We sought the biaxial strain in the (0001) plane at which the density of TiO (P-62m) reached 5.22 g/cm³ to within 0.01 g/cm³, using PBEsol calculations in the unnamed code. Only the settings -1.5, -0.75, 0, +0.75 and +1.5 % were accessible to the calculations.

The search began at 0 %, with a result of 5.27 g/cm³. Because stretching a crystal usually lowers its density, and the value so far was too high, we moved to +0.75 %. It gave 5.22 g/cm³. The value was within the tolerance, which ended the search.